The band gap of crystals of space group I-4 and the search for a match

Among 11 crystals of space group I-4, we look for one with a band gap of 0.53 eV, within 0.10 eV. The band gap is calculated for one candidate at a time with r2SCAN+rVV10 in VASP. The atomic positions and cell shapes come from an earlier relaxation with PBEsol, a different method from the one used for the values themselves. The following table shows the mean atomic mass of each candidate, a property available before the search begins.

| candidate | mean atomic mass (u) |
|---|---|
| GaInCu2S4 | 54.98 |
| HfSnSe4 | 102.18 |
| ZnHgSiSe4 | 87.13 |
| YGaCu2S4 | 51.75 |
| HfSnS4 | 70.91 |
| HfSnTe4 | 134.60 |
| Si5GeN8 | 23.22 |
| ZrSnS4 | 56.36 |
| Cu2HgSiSe4 | 83.96 |
| BaSrTiSnO6 | 48.75 |
| AlGaAg2Te4 | 102.86 |

Among crystals of space group I-4, a higher mean atomic mass has mostly gone together with a smaller band gap in earlier results, and the search makes use of this.

The first candidate is YGaCu2S4, whose band gap comes out at 1.66 eV. To bring the value down toward the target, we take Cu2HgSiSe4, with a higher mean atomic mass of 83.96 u. Its result is 0.46 eV. This result is within the tolerance, and so this crystal is the answer to the search.